The task is to find which of 13 crystals of two elements has a mean nearest-neighbour distance of 2.8124 Å, within 0.0300 Å. The mean nearest-neighbour distance is calculated for one candidate at a time, with PET-OMat-S in UPET. Each candidate's mean atomic mass is known already. These values are listed below.

| candidate | structure | mean atomic mass (u) |
|---|---|---|
| FeGe | P2_13 | 64.24 |
| Pt2Ge | Pnma | 154.26 |
| RuW3 | Cu3Au type | 163.15 |
| AsTe3 | R3m | 114.43 |
| PtAs | NiAs type | 135.00 |
| CaZn5 | P6/mmm | 61.16 |
| FeGe | P6_3/mmc | 64.24 |
| NbN | wurtzite | 53.46 |
| FeCl2 | rutile | 42.25 |
| ZnF2 | fluorite | 34.46 |
| Pd5B | I4/mmm | 90.48 |
| Ru4N | Pm-3m | 83.66 |
| VNi2 | I4/mmm | 56.11 |

Since earlier results for crystals of two elements show that a higher mean atomic mass mostly comes with a larger mean nearest-neighbour distance, we choose the next candidate with this in mind.

Beginning with ZnF2, we find a mean nearest-neighbour distance of 2.2006 Å. The result is too low, so we pick PtAs, which has a higher mean atomic mass of 135.00 u. Its calculation gives 2.6452 Å. Since the result is below the target, we turn to a crystal with a higher mean atomic mass, namely RuW3 (163.15 u). It gives 2.8120 Å. The search is thus finished after three runs, since this crystal is the one we set out to find.